This section determines the biaxial strain in the (0001) plane at which MgS (wurtzite) attains a band gap of 4.98 eV, within 0.02 eV, using PBE0@PBE calculations carried out in GPAW. The crystal structures had been relaxed beforehand with PBEsol. Calculations are available at -1.6, -0.8, 0, +0.8 and +1.6 % and at no other settings.

The first run, at 0 %, gives 5.19 eV. The value exceeds the target, but one run alone does not reveal which way the setting should change. A second run at +0.8 % gives 5.09 eV. A linear estimate from the last two results puts the target near +1.68 %. The closest setting that can be used is +1.6 %, where the result is 4.98 eV. The search ends here. At +1.6 % the value is 4.98 eV, close enough to 4.98 eV, and three runs were made in all.